At which pressure does the density of MoSe2 (P6_3/mmc) reach 7.01 g/cm³, to within 0.02 g/cm³? Calculations with r2SCAN+D3(BJ) in VASP 6.6.1 are used to find out. The choice of settings is limited to 0, 1, 2 and 3 GPa, and no further values can be calculated.

At 0 GPa, the starting point, the result is 6.87 g/cm³. The current value is too low. It is known that pressure raises the density, so the appropriate next step is 2 GPa, for which the value is 7.14 g/cm³.

The last two points, joined by a straight line, reach the target at about 1.0 GPa. The closest available setting, 1 GPa, gives 7.02 g/cm³. The result falls within the tolerance, so no further runs are needed. In all, three runs were made.